# Selecting from crystals that contain tin by maximum zone-centre phonon frequency without LO shift

Among 9 crystals that contain tin, one with a maximum zone-centre phonon frequency without LO shift of 228.14 cm⁻¹ (tolerance 6.00 cm⁻¹) is sought. Candidates are calculated one after the other with HSE06 in the unnamed plane-wave code. For all candidates, the mean atomic mass is known in advance. The values are as follows.

```json
[
  {"candidate": "NiCuPdSn", "structure": "Pmmm", "mean atomic mass (u)": 86.84},
  {"candidate": "Ag3Sn", "structure": "Pmmn", "mean atomic mass (u)": 110.58},
  {"candidate": "AgPd2Sn", "structure": "P4/mmm", "mean atomic mass (u)": 109.86},
  {"candidate": "CoAuSn", "structure": "I4/mmm", "mean atomic mass (u)": 124.87},
  {"candidate": "Cu2Sn3", "structure": "P-3m1", "mean atomic mass (u)": 96.64},
  {"candidate": "In7Au4Sn", "structure": "P-43m", "mean atomic mass (u)": 142.53},
  {"candidate": "HfZn2SnO6", "structure": "R3", "mean atomic mass (u)": 52.40},
  {"candidate": "GeSnSe4", "structure": "I-4", "mean atomic mass (u)": 84.54},
  {"candidate": "Co2Sn3Pb", "structure": "Fmm2", "mean atomic mass (u)": 113.53}
]
```

Earlier results for crystals that contain tin show that those with a higher mean atomic mass mostly have a lower maximum zone-centre phonon frequency without LO shift. This guides the choice of the next candidate. For Cu2Sn3, the first crystal calculated, the result is 151.72 cm⁻¹. Since the value is too low, the next candidate is GeSnSe4, with a lower mean atomic mass of 84.54 u. Its result is 289.58 cm⁻¹. From a linear estimate through the last two results, the target lies near a mean atomic mass of 89.93 u. The closest remaining candidate is NiCuPdSn, at 86.84 u, which gives 224.31 cm⁻¹. This is the crystal that was looked for, so the search ends here.